Among 16 crystals that contain germanium, one with a maximum zone-centre phonon frequency without LO shift of 267 cm⁻¹, within 20 cm⁻¹, is sought. Calculations use MACE-MPA-0 in MACE, one candidate per run.

For each candidate, volume per atom is already available from earlier calculations:

```
candidate       structure  volume per atom (Å³)
TiNbSi2Ge2             C2                 15.30
WGeC2                 R3m                 12.44
Ni4Si3Ge               Pm                 12.47
TaSi3Ge4            P-4m2                 22.29
WGeC2               P-4m2                 12.42
SiGe2C3                Cm                 12.09
GeC2O6                 C2                  9.61
CsAgGe2Cl6         P4/mmm                 28.42
CuGeAsSe              R3m                 22.43
HfPtGe       half-Heusler                 19.56
Ge4PbTe2Se3          I4mm                 27.02
MgZn4GeO6            P3m1                 13.10
SrGeS3                R32                 24.15
Si5Ge2PbC4             R3                 14.94
VWSi3Ge              Amm2                 13.56
HfNiGe             P4/nmm                 15.79
```

The choice of candidate follows a trend seen in earlier results for crystals that contain germanium. There, a larger volume per atom mostly comes with a lower maximum zone-centre phonon frequency without LO shift. Starting with Ni4Si3Ge, the calculated maximum zone-centre phonon frequency without LO shift is 360 cm⁻¹. Since the value exceeds the target, Si5Ge2PbC4 is chosen next for its larger volume per atom of 14.94 Å³. Result: 572 cm⁻¹. The result for Si5Ge2PbC4 moved away from the target, contrary to the rule of thumb. The volume per atom is therefore not the only factor. The search continues. To bring the value down, a crystal with a larger volume per atom is taken: CuGeAsSe, at 22.43 Å³. Its result is 256 cm⁻¹. This crystal is the one sought. The search is complete.